In this exercise, the biaxial strain in the plane normal to [001] is varied until the shortest interatomic distance of CdS (wurtzite) lies within 0.001 Å of 2.534 Å. The shortest interatomic distance is calculated with PBEsol in the unnamed plane-wave code. For this exercise, the available settings are limited to 0, +0.6, +1.2, +1.8, +2.4 and +3 %.

A first calculation at +3 % yields 2.543 Å. So far the result is too high, and it is known that stretching a crystal usually moves its atoms apart. The search therefore continues with +1.8 % and obtains 2.537 Å.

From a linear estimate based on the last two runs, the target lies near +1.20 %. The closest setting we can use is +1.2 %, giving 2.534 Å. With this, the result is within the tolerance and we stop after three runs.